### Search over biaxial strain in the (0001) plane for a specified mean nearest-neighbour distance of NiAs (NiAs type)

The aim is to establish, by PBE calculations in GPAW, the biaxial strain in the (0001) plane at which the mean nearest-neighbour distance of NiAs (NiAs type) equals 2.446 Å to within 0.002 Å. Calculations can only be run at the following settings: -3, -2, -1 and 0 %.

At 0 % the result is 2.457 Å. Because stretching a crystal usually moves its atoms apart, a value that is too high points towards -2 %. That setting is run next and yields 2.434 Å. The last two runs, joined by a straight line, point to about -1.0 %. The run at -1 %, the nearest available, gives 2.445 Å. The value falls within tolerance, which concludes the search after three runs.